Using HSE06 in VASP, candidates from 8 crystals of space group P4mm are calculated one after another to find a band gap of 3.37 eV, within 0.09 eV. Relaxation of the crystal structures had been done beforehand with LDA. Each candidate's mean atomic mass, known beforehand, appears in the table below.

| candidate | mean atomic mass (u) |
|---|---|
| SrTiO3 | 36.70 |
| Na2Au2TeSe | 107.75 |
| ZrTiSn2O6 | 47.25 |
| Na2Cu2TeSe | 63.27 |
| HfTiPb2O6 | 73.68 |
| PbTiO3 | 60.61 |
| NaTi2BiO6 | 42.37 |
| Ba2SrTi3O9 | 43.32 |

Guiding the choice is a trend seen in earlier results for crystals of space group P4mm, where a higher mean atomic mass mostly goes with a smaller band gap. First in line is PbTiO3, whose band gap is 2.75 eV. Too low. Next comes ZrTiSn2O6, whose mean atomic mass is lower, at 47.25 u, and its result is 1.99 eV. Moving away from the target, the result for ZrTiSn2O6 goes against the rule of thumb, and the mean atomic mass is evidently not all that counts. The search goes on. Since the result is below the target, the next candidate has a lower mean atomic mass. The choice is SrTiO3 (36.70 u), which gives 3.34 eV. Here the search stops, since this crystal meets the target within the tolerance.